Searching crystals of space group P3m1 for a wanted density

Here the search runs over crystals, not settings: 12 crystals of space group P3m1, each calculated in turn with r2SCAN+rVV10 in the unnamed plane-wave code, until one has a density of 9.0 g/cm³ within 0.2 g/cm³.

For guidance we use the mean atomic mass, which is known for all candidates:

```
candidate,mean atomic mass (u)
CdPbS2,95.9
Zn4TeSe2S,72.4
PtWSe4,115.8
InB5PN5,22.5
AlGa3In2N6,45.8
TiSnSeS3,57.0
MgZn5Te3Se3,80.9
Re2W2Te7Se,142.7
GeSn3C2,75.5
TaSi2C3,45.5
MgZnO2,30.4
Pt4SeS3O4,85.0
```

We can use a trend from earlier results: in crystals of space group P3m1, a higher mean atomic mass usually comes with a higher density.

Candidate one is CdPbS2, and its density is 5.4 g/cm³.

That is too low, so the next crystal should have a higher mean atomic mass: Re2W2Te7Se, with 142.7 u. It gives 9.4 g/cm³.

Too high. We pick a crystal with a lower mean atomic mass, PtWSe4 (115.8 u), and get 8.9 g/cm³.

That matches 9.0 g/cm³ closely enough, and we have found our crystal.